**Selection among crystals that contain lithium by transverse speed of sound**

Which of the 12 crystals that contain lithium has a transverse speed of sound of 2.469 km/s, to within 0.050 km/s? Calculations with PBE in GPAW answer this, taking one candidate at a time. The volume per atom of each candidate is known from earlier calculations and is listed below.

```
candidate            volume per atom (Å³)
NaLi4Ag3S4 (P-43m)                  18.52
LiGaSeS (P3m1)                      18.26
Li3Sb (P6_3/mmc)                    19.83
NaLi5CdCl8 (Immm)                   19.93
LiTaRu2 (Heusler)                   14.30
Li4ZnCd3As4 (P-43m)                 20.24
LiInS2 (I-42d)                      23.37
NaLiSiH6 (F-43m)                     9.71
Li4Zn3CdAs4 (P-43m)                 18.58
LiCrRu2 (Heusler)                   12.39
Li3As (P6_3/mmc)                    16.26
LiRu2W (Heusler)                    13.77
```

For crystals that contain lithium, earlier results indicate that the transverse speed of sound is mostly lower where the volume per atom is larger. The search uses this as a guide. The first run, on Li3Sb, yields 2.842 km/s. Since the value lies above the target, LiInS2 is chosen for its larger volume per atom of 23.37 Å³. It yields 2.254 km/s. The result falls short of the target. The next candidate has a smaller volume per atom: Li4ZnCd3As4 (20.24 Å³), giving 2.442 km/s. The tolerance is met, and this crystal is the one looked for. The search took three runs.